### Dependence of the lattice parameter a of YSe (rock salt) on the pressure

The question here is which pressure gives YSe (rock salt) a lattice parameter a of 5.59 Å, within 0.01 Å. It is answered by a series of PET-OMAD-S calculations in UPET 0.3.1. Calculations are available only at the settings 0, 1, 2, 3 and 4 GPa.

The first run, at 2 GPa, gives 5.64 Å. It is established that pressure usually shortens the lattice parameters. Since the value so far is too high, the search moved to 3 GPa, where the calculation gave 5.62 Å. A linear estimate from the last two results places the target near 4.5 GPa. The closest setting that can be used is 4 GPa, and it yields 5.60 Å. This is close enough to the target of 5.59 Å, and the search stops.